The question is at which strain along [010] under uniaxial stress the transverse strain of CuAuSn8 (C222) reaches −0.15 %, within 0.04 %. Calculations with PBE+D3(BJ) in CP2K answer it. No runs can be made at settings other than -1, -0.5, +0.5 and +1 %.

A first run at +1 % gives −0.31 %. The current value is too low. It is known that a crystal that is stretched in one direction usually shrinks across it. The next setting is chosen on that basis. The run uses −0.5 %. It gives 0.19 %. A linear estimate from the last two runs gives about +0.52 %. The closest setting available is +0.5 %. The run there gives −0.16 %. The condition is fulfilled. No further runs are needed.